### Adjustment of pressure to reach the required lattice parameter c of TiNbW2C4 (Pmm2)

Target: a lattice parameter c of 5.1137 Å for TiNbW2C4 (Pmm2), tolerance 0.0050 Å. Variable: pressure. Calculations: r2SCAN in GPAW 26.7.0. Calculations can be carried out for 0, 5, 10 and 15 GPa only, and at no other setting.

At 0 GPa, the first result is 5.1764 Å.
Value so far: too high. Known behaviour: pressure usually shortens the lattice parameters. Next setting: 5 GPa, result 5.1433 Å.
From a straight line through the two latest results, the target falls at roughly 9.5 GPa. The closest available setting is 10 GPa. It yields 5.1128 Å.
This is within tolerance of the target, and the search ends.